**Effective hole mass across crystals of four elements: locating a target value**

Among 11 crystals of four elements, we seek one whose effective hole mass is 0.41 mₑ within 0.07 mₑ, calculating candidates one by one with PBE in VASP. The table below lists the band gap of every candidate, taken from earlier calculations.

```
candidate	structure	band gap (eV)
NaAgBrCl	R3m	2.2
Y2ScAl3N6	C2/m	0.8
Li3AgBrCl3	I4mm	2.4
HfAl2GeO6	P4/mmm	2.0
AlCuAsBr	I2_12_12_1	1.1
Mg2HfGeO6	Cc	3.1
Zr2HfSiO8	I-42m	4.0
La2Si3N4O3	P-42_1m	2.9
AlGaIn6S8	Amm2	1.0
AlIn3BP5	Cm	0.4
Ba4CaZr5O15	Cmmm	3.1
```

Earlier results show a trend among crystals of four elements: the band gap and the effective hole mass mostly rise together, so a larger band gap points to a larger effective hole mass. The candidates are chosen accordingly.

1. Zr2HfSiO8 comes first and gives 2.15 mₑ.
2. The next candidate, La2Si3N4O3, has a smaller band gap of 2.9 eV, chosen because the last result was too high. Its result is 1.49 mₑ.
3. Following a straight line through the two latest results, the target lies at a band gap near 1.1 eV, so AlCuAsBr (1.1 eV), the nearest remaining candidate, is tried and gives 0.73 mₑ.
4. A value that is too high calls for a smaller band gap, so Y2ScAl3N6, whose band gap is 0.8 eV, is calculated next, giving 0.46 mₑ.

With this result the crystal sought is found, and no further candidates are examined.